Crystals of space group I4/mmm screened for a given density

The question was which of 11 crystals of space group I4/mmm would give a density of 7.713 g/cm³, with a tolerance of 0.300 g/cm³. Candidates were calculated one after the other with PBE in the unnamed plane-wave code. The known mean atomic mass of each candidate is given below.

```
candidate,mean atomic mass (u)
CsI2,128.90
Sb3O,95.32
PbAs3,107.99
Sc2Si2Se,45.01
As2O,55.28
Pd2Ru,104.64
Sc4GeSe,55.24
HfAg2Sn2,126.33
CaC3,19.03
GaB,40.27
NbTlTe4,134.61
```

For crystals of space group I4/mmm, earlier results had shown that the mean atomic mass and the density mostly rose together, with a higher mean atomic mass giving a higher density. We relied on this when choosing. The first candidate was CaC3, whose density came out at 2.869 g/cm³. The value fell short of the target, so the search turned to a crystal with a higher mean atomic mass, Sb3O at 95.32 u. The result was 7.094 g/cm³. The last two results, joined by a straight line, suggested a mean atomic mass of about 106.50 u. The next run was therefore for PbAs3, at 107.99 u, and gave 7.795 g/cm³. This crystal met the requirement, and no further candidates were checked.